Here the task is to pick, out of 10 tin-doped crystals, one whose substitution energy is 1.1 eV, within 0.1 eV. Each candidate is run separately with PET-OMAD-S+D3(BJ) in UPET. The table below lists the change in volume per atom of each candidate, as known from earlier calculations.

```
candidate,crystal structure,defect,change in volume (%)
SiGeO4,P-42_1m,"Sn-doped, cell of 24 atoms",3.86
In5As4P,R3m,"Sn-doped, cell of 30 atoms",0.29
In2SbP,P-4m2,"Sn-doped, cell of 32 atoms",-0.02
Sc4In3N7,C2/m,"Sn-doped, cell of 28 atoms",-0.22
ZnTe,wurtzite,"Sn-doped, cell of 36 atoms",0.11
Ga3InCu4O8,P2/m,"Sn-doped, cell of 32 atoms",2.89
GaBAs2,R3m,"Sn-doped, cell of 28 atoms",2.10
SiC,R3m,"Sn-doped, cell of 40 atoms",2.39
Al5GaSb6,P3m1,"Sn-doped, cell of 36 atoms",0.95
Ga4AsN3,P-43m,"Sn-doped, cell of 32 atoms",1.89
```

Going by earlier results for tin-doped crystals, those with a larger change in volume per atom mostly have a higher substitution energy. This guides which one to try.

I began with Sn-doped In2SbP and got a substitution energy of 0.7 eV.

That is too low, so a crystal with a larger change in volume per atom comes next: Sn-doped In5As4P, whose change in volume per atom is 0.29 %. It gives 0.3 eV.

Here Sn-doped In5As4P breaks the rule of thumb, moving away from the target, so more than change in volume per atom matters. With the last result too low, Sn-doped Al5GaSb6 follows (change in volume per atom 0.95 %, which is larger), and it gives 0.3 eV.

Since the result is below the target, I picked Sn-doped Ga4AsN3, with a larger change in volume per atom of 1.89 %, and got 1.0 eV.

It falls within the tolerance, so the crystal has been found.